In this part I wanted to find out at which biaxial strain in the (0001) plane the band gap of MgZnSiGeO6 (R3) reaches 5.7 eV, within 0.1 eV. To answer this I ran calculations with HSE06 in the unnamed plane-wave code. The crystal structures used here had already been relaxed with PBE. Only -3, -1.5, 0, +1.5 and +3 % could be used as settings in my runs.

My first run, at 0 %, gave 5.3 eV.

With the value too low and only one point so far, I needed a second run to see the trend. At -3 % I got 5.7 eV.

The result is within the tolerance, which ended the search after two runs.